Target for this search: a density of 7.0 g/cm³, within 0.2 g/cm³, among 9 crystals of space group C2. The candidates are calculated one by one with PBEsol in GPAW.

As a guide, the mean atomic mass of each candidate is tabulated below.

\begin{tabular}{lr}
\hline
candidate & mean atomic mass (u) \\
\hline
Si2GeS6 & 35.7 \\
AgAuSb3 & 134.0 \\
Si5SnC6 & 27.6 \\
AuAsP2O7 & 40.5 \\
SiGe4Sn & 72.9 \\
ZrSi2GeO8 & 29.0 \\
Zr2SiGe3 & 71.4 \\
Si2SnO6 & 30.1 \\
Rb2NaTi2AgO6 & 41.1 \\
\hline
\end{tabular}

For crystals of space group C2, previous results indicate that the density is mostly higher when the mean atomic mass is higher. This is used to order the candidates.

The search began with AgAuSb3. Its density came out as 9.2 g/cm³. The result exceeds the target. The next candidate is therefore Zr2SiGe3, whose mean atomic mass is lower at 71.4 u. Its result was 6.9 g/cm³. With a result of 6.9 g/cm³, Zr2SiGe3 lies within the tolerance. In total, two runs were needed.